Among 14 crystals of space group Cc, one with a band gap of 4.4 eV (tolerance 0.2 eV) is sought. Candidates are calculated one after the other with r2SCAN in VASP 6.6.1.

For each candidate, the mean nearest-neighbour distance is already known from previous calculations. The values are:

| candidate | mean nearest-neighbour distance (Å) |
|---|---|
| TiRuO3 | 1.9618 |
| Ga2Te3 | 2.6059 |
| AlAuSeS | 2.3232 |
| AlAgTeS | 2.4320 |
| Zr2N2O | 2.0658 |
| Ga2Se3 | 2.3858 |
| Na4SnO3 | 2.1659 |
| InAgTeSe | 2.6734 |
| GeSn3 | 2.6715 |
| AlIn3As4 | 2.5459 |
| Ga2S3 | 2.2469 |
| SiGeN2O | 1.6921 |
| TiSnO4 | 1.8288 |
| ZrSiN2O | 1.7272 |

The choice of candidates is guided by earlier results for crystals of space group Cc, in which a larger mean nearest-neighbour distance mostly came with a smaller band gap.

1. We start with ZrSiN2O, which gives 3.8 eV.
2. That is below the target, so we choose SiGeN2O, whose mean nearest-neighbour distance of 1.6921 Å is smaller. It gives 4.5 eV.

Since this is within the tolerance of the target, no further crystals need to be examined.